In this example we search 8 crystals that contain bismuth for a band gap of 1.19 eV, allowing 0.10 eV, and we calculate the band gap of one candidate at a time with vdW-DF in SIESTA 5.4.2. The crystal structures used here had been relaxed beforehand with PBE.

The mean atomic mass of each candidate is known beforehand and is listed below.

```
candidate          mean atomic mass (u)
AgBiS (Pnma)                      116.3
Li2BiAsF12 (P-1)                   32.9
TiCuBi (P6_3/mmc)                 106.8
BiVO4 (I4_1/amd)                   54.0
BaCaYBiO6 (F-43m)                  57.1
KSrTiBiO6 (F-43m)                  48.0
KSrZrBiO6 (F-43m)                  52.3
YScBi2O6 (P3m1)                    64.8
```

Our choice is guided by earlier results for crystals that contain bismuth, in which a higher mean atomic mass mostly went along with a smaller band gap. The first candidate is Li2BiAsF12, and the calculation gives a band gap of 2.59 eV. As the last result is too high, we pick YScBi2O6, whose mean atomic mass of 64.8 u is higher, and find 2.05 eV. The straight line through the two most recent results reaches the target at a mean atomic mass of about 115.6 u. Choosing the nearest remaining crystal, AgBiS with 116.3 u, we find 0.00 eV. As the last result is too low, we pick TiCuBi, whose mean atomic mass of 106.8 u is lower, and find 0.00 eV. At this point the search can go no further. The rule we have followed, together with what the calculations have shown, puts the mean atomic mass of the wanted crystal somewhere between 64.8 u and 106.8 u, yet none of the remaining candidates lies there. Of everything computed in the four runs, the value for YScBi2O6 came closest, at 2.05 eV.